### Search among crystals that contain magnesium for a given band gap

The question is which of 15 crystals that contain magnesium has a band gap of 2.717 eV, within 0.200 eV. The band gap is calculated for one candidate at a time with PBE in CP2K 2026.2. Known in advance, the mean atomic mass of the candidates is shown below.

```
candidate     structure  mean atomic mass (u)
Mg3SeS2            Immm                 36.00
Mg3Zn2O5           Immm                 28.37
Mg6Zn2CN         P4/mmm                 30.26
Mg4TeSeS2          Cmmm                 45.99
Mg2ZnO3            Immm                 27.00
YMgAuPb           F-43m                129.35
CaMgO2             R-3m                 24.10
MgO         zinc blende                 20.15
MgNbC2           P4/mmm                 35.31
Mg2Zn2AgAu        P-6m2                 80.70
MgPbC2N4           C2/m                 38.94
Mg6BiSbAs2         Fmm2                 62.64
CaMgF4             Pmmn                 23.40
MgSc          CsCl type                 34.63
Mg3Se2S            Imm2                 43.82
```

In earlier results for crystals that contain magnesium, the band gap is mostly smaller where the mean atomic mass is higher. This is used to choose the next candidate. A first calculation, for Mg4TeSeS2, yields a band gap of 0.780 eV. Too low. Next comes MgO, whose mean atomic mass is lower, at 20.15 u, and its result is 3.128 eV. The last two results, joined by a straight line, point to a mean atomic mass near 24.67 u. Next is CaMgO2, whose mean atomic mass of 24.10 u is closest, and it gives 4.060 eV. Moving away from the target, the result for CaMgO2 goes against the rule of thumb, and the mean atomic mass is evidently not all that counts. The search goes on. Since the result is above the target, the next candidate has a higher mean atomic mass. The choice is MgPbC2N4 (38.94 u), which gives 0.975 eV. A straight line through the last two results puts the target at a mean atomic mass of about 30.56 u. Of those left, Mg6Zn2CN comes nearest (30.26 u), and it gives 0.000 eV. This does not follow the rule of thumb: Mg6Zn2CN lies further from the target than before, so more than the mean atomic mass is involved. The search continues. With the result too low, Mg2ZnO3 is chosen for its lower mean atomic mass of 27.00 u. It yields 2.578 eV. This meets the target: Mg2ZnO3 gives 2.578 eV, after six runs in all.